**Picking from crystals that contain aluminium a crystal with the right Young's modulus**

The question was which of 12 crystals that contain aluminium has a Young's modulus of 77 GPa, to within 10 GPa. I calculated the Young's modulus for one candidate at a time with MACE-MPA-0 in MACE. Earlier calculations already give us the mean nearest-neighbour distance for every candidate, listed here:

| candidate | structure | mean nearest-neighbour distance (Å) |
|---|---|---|
| TaAlC2 | P4/mmm | 2.204 |
| Al2CoNi | Cmcm | 2.478 |
| Al6Ni2PtRh2Ir | I4mm | 2.546 |
| ScAl3Ga2B2N8 | Cm | 1.740 |
| Al8CoCu3 | C222 | 2.497 |
| Be2AlGa3O8 | Pm | 1.739 |
| TaAlCuAg | F-43m | 2.717 |
| Al4Ni5Cu | P4/mmm | 2.477 |
| Sc3Al2InN6 | C2/m | 2.118 |
| Al6Cu5Ir | Pmmm | 2.578 |
| YAl3N4 | Cmmm | 2.095 |
| TiAlN2 | Pmmn | 2.041 |

I chose candidates with one trend in mind: in earlier results for crystals that contain aluminium, those with a larger mean nearest-neighbour distance tend to have a lower Young's modulus.

The first candidate was Al6Ni2PtRh2Ir, with a Young's modulus of 195 GPa. Too high, so I moved to a crystal with a larger mean nearest-neighbour distance, namely TaAlCuAg (2.717 Å), which gave 76 GPa. This crystal fits the target, so no further candidates needed checking.